Suppose we need Si (diamond) with a mean nearest-neighbour distance of 2.3522 Å, within 0.0020 Å. Which shear strain between [001] and [110] achieves this? Calculations with r2SCAN in VASP 6.6.1 will tell. Calculations are available only at the following settings: 0, +1.5, +3 and +4.5 %.

Starting at 0 %, the calculation yields 2.3555 Å.

Here the first result is too high, and it came from an extreme setting. That leaves settings on one side only. Taking +3 % next, we obtain 2.3394 Å.

With the target between the values for 0 % and +3 %, we choose +1.5 % in between and find 2.3473 Å.

Between the neighbouring settings 0 % and +1.5 % lies the target, 2.3522 Å, but neither result is within the tolerance. The search therefore ends without a match. The closest is 0 %, giving 2.3555 Å. Interpolating in a straight line gives about +0.6 %.

Below, the runs just described are set out in the order they were performed.

\begin{tabular}{lr}
\hline
strain (\%) & mean nearest-neighbour distance (Å) \\
\hline
0 & 2.3555 \\
3 & 2.3394 \\
1.5 & 2.3473 \\
\hline
\end{tabular}